Calculations with PBEsol in VASP were used to find the share of Br replaced by I at which the volume per atom of CsKAgBiBr6 (F-43m) is 37.38 Å³, within 0.40 Å³. The setting can only take the values 0, 33.3, 66.7, 83.3 and 100 %.

Starting at 83.3 % gives 40.94 Å³.
Above the target, and one run cannot tell which way to move. At 100 %: 42.27 Å³.
The last two runs, joined by a straight line, reach the target at roughly 39 %. At 33.3 %, the nearest possible setting, the result is 37.15 Å³.
That is close enough to 37.38 Å³ to be within the tolerance, so no further runs are needed.

Each run mentioned above is listed below, in the order it was performed.

| share replaced (%) | volume per atom (Å³) |
|---|---|
| 83.3 | 40.94 |
| 100 | 42.27 |
| 33.3 | 37.15 |